Matching a desired electron affinity among films that contain nitrogen

This search aims to find which of 11 films that contain nitrogen reaches an electron affinity of 3.773 eV, to within 0.080 eV. The calculations use PBE+D3 in VASP, one crystal after another. These calculations started from structures already relaxed with PBEsol.

What earlier calculations tell us about the band gap of the candidates is summarised in this table.

```
candidate,crystal structure,film,band gap (eV)
Li3N(10-10),P6/mmm,12.5 Å,0.9
MgGeN2(100),Pna2_1,8.3 Å,1.4
AlN(11-20),wurtzite,9.3 Å,3.0
MgSiN2(11-20),R3m,9.2 Å,1.6
AlGaInN3(100),P2_1,14.7 Å,1.5
AlGaPN(11-20),P3m1,8.7 Å,0.8
GaAlN2(11-20),P3m1,4.7 Å,1.6
Ge3N4(0001),P6_3/m,7.7 Å,0.8
Ge2SiN4(010),P2_1/m,7.6 Å,1.0
Zn2NCl(100),Pna2_1,9.1 Å,1.9
InN(110),zinc blende,14.1 Å,0.3
```

Earlier results for films that contain nitrogen offer a useful guide: among them, a larger band gap mostly goes with a smaller electron affinity. That pattern shapes the choice of which candidate to try.

To start with, AlN(11-20) is calculated and gives 2.856 eV.

That is too low, so the next candidate should have a smaller band gap: Zn2NCl(100), with 1.9 eV. It gives 3.812 eV.

The result sits close enough to the target to settle the matter, and the search ends with this crystal after two runs.